At which biaxial strain in the (001) plane does the band gap of SiGe5N8 (I-4) reach 2.970 eV, within 0.020 eV? We answer this with calculations using LAK in VASP 6.6.1. Before these calculations, all structures were relaxed with r2SCAN. Only a fixed set of settings is available. These are -1, 0, +1 and +2 %.

We start at 0 %. The result is 3.265 eV.

Too high so far. A single run cannot show the direction. We therefore try +1 %, which gives 3.116 eV.

By a straight line through the last two points, the target lies at about +2.0 %. We run at +2 %, the nearest setting. This gives 2.957 eV.

This result matches 2.970 eV within the tolerance. So the search is complete.